Calculations with PBE, run in VASP 6.6.1, were set up to find the biaxial strain in the (001) plane at which the mean nearest-neighbour distance of CsSrBr3 (Pnma) reached 3.2098 Å, give or take 0.0010 Å. Only a fixed set of settings was available for the simulations: 0, +1, +2 and +3 %.

The search began at 0 %, which gave 3.1845 Å.

With the current value too low, the search drew on a basic fact: stretching a crystal usually moves its atoms apart. Following it, the next run was made at +2 % and gave 3.2028 Å.

The last two runs, joined by a straight line, pointed to roughly +2.8 %. At +3 %, the closest setting on offer, the result was 3.2096 Å.

That settled it. The result lay within the tolerance, and three runs had been enough.